Finding a target formation energy among crystals that contain carbon

The task: find, among 12 crystals that contain carbon, one with a formation energy of 0.645 eV/atom, to within 0.080 eV/atom. Each candidate is calculated separately with PET-MAD-S 1.6 in UPET 0.3.1.

Here is the volume per atom for each candidate, taken from earlier calculations.

| candidate | structure | volume per atom (Å³) |
|---|---|---|
| TaBiC2 | P3m1 | 17.90 |
| NbVC | I-4m2 | 12.82 |
| HfTaC2 | P-6m2 | 12.41 |
| GePb4C3 | Amm2 | 22.08 |
| HfSi7C8 | P3m1 | 11.03 |
| ZrMoCN | R3m | 11.33 |
| Hf2Mo2C3 | R3m | 12.52 |
| Sc2CN | P4/mmm | 11.98 |
| Ba2Cu2CS | P-6m2 | 20.69 |
| ZrHfCN | P4/mmm | 12.35 |
| Ta3Nb2Si2C3 | Imm2 | 13.33 |
| Hf2NbMo2C5 | I4/mmm | 11.29 |

Earlier results for crystals that contain carbon show that a larger volume per atom mostly goes with a higher formation energy. This guides the choice.

The search begins with HfSi7C8, which gives -0.259 eV/atom. The result is below the target. Next: a crystal with a larger volume per atom, namely Ta3Nb2Si2C3 (13.33 Å³). Result: -0.263 eV/atom. Ta3Nb2Si2C3 breaks the rule of thumb. Its result moved away from the target. Clearly volume per atom is not the only factor. We go on. Since the result is too low, we choose a crystal with a larger volume per atom. This is TaBiC2, at 17.90 Å³. Its result is 0.646 eV/atom. So the search ends with this crystal, close enough to 0.645 eV/atom.